## Finding a target entropy at 298 K among crystals of the CsCl type

Calculations in UPET 0.3.1 with PET-OMAD-S give the entropy at 298 K of one candidate at a time. The search covers 10 crystals of the CsCl type. The target is 32 J/(K·mol of atoms), within 1 J/(K·mol of atoms). From earlier calculations, we already have the mean nearest-neighbour distance for each candidate:

| candidate | mean nearest-neighbour distance (Å) |
|---|---|
| ScAl | 2.8961 |
| YIr | 2.9301 |
| CrMo | 2.5842 |
| MgTl | 3.1267 |
| ZnRh | 2.5730 |
| GaRu | 2.5878 |
| YAu | 3.0721 |
| YAg | 3.1011 |
| BeNi | 2.2385 |
| YCu | 2.9652 |

The choice is guided by earlier results. In crystals of the CsCl type, a larger mean nearest-neighbour distance mostly comes with a higher entropy at 298 K.

The search begins with YIr. It gives 39 J/(K·mol of atoms).

The value is above the target. Next is GaRu, with a smaller mean nearest-neighbour distance of 2.5878 Å. It gives 33 J/(K·mol of atoms).

The result matches 32 J/(K·mol of atoms) within the tolerance. The search among the crystals stops here.